We search 16 crystals that contain titanium for a density of states near the Fermi level of 0.18 states/eV per atom, allowing 0.03 states/eV per atom either way. One candidate at a time, the density of states near the Fermi level is calculated with PBEsol+SOC in VASP. Before these calculations, all structures were relaxed with r2SCAN.

The table below lists the mean atomic mass of each candidate, which is already known.

```
candidate   structure  mean atomic mass (u)
TiCrSiC3         P3m1                    27
TiBiO3           R-3c                    61
TiCu3      Cu3Au type                    60
TiPd7           Fm-3m                    99
TiIr3      Cu3Au type                   156
ZrTi2VN2         Amm2                    44
TiNbAl6          Cmmm                    38
HfTi3N4          Pmmm                    47
TiWSiC3          P3m1                    49
TiNi3      Cu3Au type                    56
TiTaCN          P-6m2                    64
TiCu7           Fm-3m                    62
Ti3Al            Pmmn                    43
KBaTi2O6        Fm-3m                    37
NaTi2O4          Imm2                    26
Ca2Ti2O5       P4/mmm                    28
```

We can use what earlier results tell us about crystals that contain titanium. In these, the ones with a higher mean atomic mass mostly also have a higher density of states near the Fermi level, and this steers the search.

The first candidate is TiWSiC3, and its density of states near the Fermi level comes out at 0.39 states/eV per atom. The result is above the target. We therefore move to a lower mean atomic mass and try Ca2Ti2O5 (28 u), which gives 0.36 states/eV per atom. The value lies above the target, so we turn to NaTi2O4, whose mean atomic mass of 26 u is lower. It comes out at 0.18 states/eV per atom. So this crystal is the one we were searching for, and we can stop here.